The task is to find which of 11 crystals of space group P-6m2 has a density of 10.581 g/cm³, to within 0.400 g/cm³. We work through the candidates one by one. The calculations use SevenNet-0 in SevenNet.

For each candidate, the mean atomic mass is known in advance. The values are listed here.

```
candidate   mean atomic mass (u)
La4As2O3                    83.7
RbCdCO3F                    39.6
In2NiCu2Ag                  87.2
Pd8SiPb3                   125.1
YFeNi3Pt                    86.0
NiCuPt2                    128.1
MnCo3                       57.9
LaZnGa                      91.3
TaPt6Mo                    180.9
RbZnCO3F                    32.8
RbHgCO3F                    52.2
```

The choice was guided by earlier results for crystals of space group P-6m2. In that group, those with a higher mean atomic mass mostly have a higher density.

Our first candidate is RbCdCO3F, with a calculated density of 4.320 g/cm³. The result is below the target. The next candidate should have a higher mean atomic mass. We choose LaZnGa, at 91.3 u. It gives 6.465 g/cm³. The value is too low, so the next crystal needs a higher mean atomic mass. We try NiCuPt2 (128.1 u) and get 15.331 g/cm³. A straight line through the last two results puts the target at a mean atomic mass of about 108.4 u. Of the crystals left, Pd8SiPb3 comes closest, at 125.1 u. It gives 11.732 g/cm³. At this point no candidate is left to try in the expected range. The search rule and the earlier results put the mean atomic mass of the wanted crystal between 91.3 u and 125.1 u. The closest we found was Pd8SiPb3, at 11.732 g/cm³. The search ends without a crystal that fits.